## Adjusting strain along [110] under uniaxial stress to reach a chosen volume per atom in SrTiO3 (cubic perovskite)

This search varies the strain along [110] under uniaxial stress for SrTiO3 (cubic perovskite). The target volume per atom is 12.37 Å³, within 0.01 Å³. Each run is a calculation with PBE in GPAW. The available settings are -0.8, 0, +0.8 and +1.6 %. No other setting can be run.

First run at 0 %. Result: 12.27 Å³. The value so far is too low. Since stretching a crystal usually gives it more volume, the next setting is +0.8 %. It gives 12.32 Å³. A linear estimate from the last two runs gives about +1.60 %. The run is made at +1.6 %, the nearest setting. Result: 12.37 Å³. The result is close enough to the target. No further run is needed.